This search covers 13 films that contain lanthanum. The target ionisation energy is 6.77 eV, within 0.10 eV. Candidates are calculated one after the other with PBEsol in the unnamed code.

For each candidate, earlier calculations provide the mean nearest-neighbour distance. These values are listed below.

```
candidate         crystal structure                    film  mean nearest-neighbour distance (Å)
La5As4P(100)                   Immm                   8.6 Å                               2.8910
LaBiO4(001)                    C2/c                  10.3 Å                               2.1352
LaTaO4(010)                    C2/c                   5.7 Å                               1.9304
LaLuY2O6(11-20)                P3m1                   5.5 Å                               2.1669
La2O3(0001)                   P-3m1                  18.1 Å                               2.4137
LaYO3(10-10)                    R32                   5.2 Å                               2.1860
La2MgHfO6(11-20)                  –  11 Å, O at the surface                               2.0880
LaNbO4(110)                    C2/c                   9.8 Å                               1.9600
LaAs2(001)                   P2_1/c                  15.2 Å                               2.6617
KLaTiO4(100)                 P4/nmm                   7.6 Å                               2.0852
La2SeNF(110)                   C2/m                  11.4 Å                               2.4447
LaAlO3(11-20)                  R-3c                  10.7 Å                               1.9680
LaZnPO(101)                  P4/nmm                   7.3 Å                               2.3166
```

The choice uses a trend seen before in films that contain lanthanum. Crystals of this kind with a larger mean nearest-neighbour distance mostly have a lower ionisation energy. The first candidate, LaZnPO(101), gives 2.92 eV. Too low. So the next candidate has a smaller mean nearest-neighbour distance. This is LaTaO4(010), at 1.9304 Å. Result: 6.82 eV. With 6.82 eV, LaTaO4(010) meets the target. The search ends after two runs.